We want to find the pressure at which the basal-plane thermal expansion coefficient at 300 K of WSi2 (I4/mmm) reaches 4.7 ×10⁻⁶/K, within 0.1 ×10⁻⁶/K. To answer this, we run PBEsol calculations in VASP 6.6.1. Keep in mind that runs are possible at 0, 2.5, 5 and 10 GPa and at no other settings.

At 0 GPa, the first calculation yields 5.9 ×10⁻⁶/K. Too high at the first, end-of-range setting. That leaves settings on one side only. The next, 5 GPa, gives 5.2 ×10⁻⁶/K. If we draw a straight line through the last two results, it meets the target near 8.6 GPa. We therefore run at 10 GPa, the closest available setting, and obtain 4.7 ×10⁻⁶/K. That lies close enough to the target of 4.7 ×10⁻⁶/K, and the search is complete after three runs.